Of 11 iodine-doped crystals, the aim was to identify one with a substitution energy of 1.86 eV, to within 0.06 eV. The substitution energy was obtained with PBEsol in VASP, candidate by candidate. The change in volume per atom of each candidate was already known from earlier calculations and is listed below.

```
candidate     crystal structure                     defect  change in volume (%)
NaAgBr2                    R-3m  I-doped, cell of 28 atoms                 1.603
Mg4TeS3                    P3m1  I-doped, cell of 32 atoms                 0.120
Mg4Te2SeS                  Amm2  I-doped, cell of 32 atoms                 3.781
Cd3Te2Se                   P3m1  I-doped, cell of 36 atoms                 2.445
Cd5HgTe3S3                 P3m1  I-doped, cell of 36 atoms                 1.003
PdTeSe                     P3m1  I-doped, cell of 27 atoms                 2.607
VTl3Se4                   I-43m  I-doped, cell of 32 atoms                 1.843
LiH2BrO                    Cmcm  I-doped, cell of 40 atoms                 2.700
FeSe2                      Pnnm  I-doped, cell of 24 atoms                 2.828
Ca6As2Br3Cl3              P-4m2  I-doped, cell of 28 atoms                 1.846
In7Te10                     R32  I-doped, cell of 34 atoms                 0.013
```

The choice was guided by earlier results for iodine-doped crystals, in which a larger change in volume per atom mostly went with a higher substitution energy. The first candidate was I-doped LiH2BrO, whose substitution energy came out as 0.65 eV. Since the result was too low, the next candidate was chosen with a larger change in volume per atom. This was I-doped Mg4Te2SeS (3.781 %), which gave 1.88 eV. This crystal met the target within the tolerance, which concluded the search after two runs.